Calculations at the PBEsol level with VASP were used to find the pressure for which the lattice parameter c of NaInCl4 (R-3m) equals 19.36 Å to within 0.06 Å. Only the settings 0, 1.5, 3 and 4.5 GPa could be sampled in the calculations.

A value of 20.56 Å resulted from the initial run at 0 GPa. The value obtained so far was too high. Since pressure usually shortens the lattice parameters, the search moved to 3 GPa, which gave 19.73 Å.

A linear estimate from the previous two runs suggests 4.3 GPa. Accordingly, 4.5 GPa was chosen as the nearest available setting, yielding 19.36 Å. The target of 19.36 Å is thus met within the tolerance, and the search was concluded after three runs.

All runs described above are listed in the following table in the order in which they were performed.

```
pressure (GPa)	c (Å)
0	20.56
3	19.73
4.5	19.36
```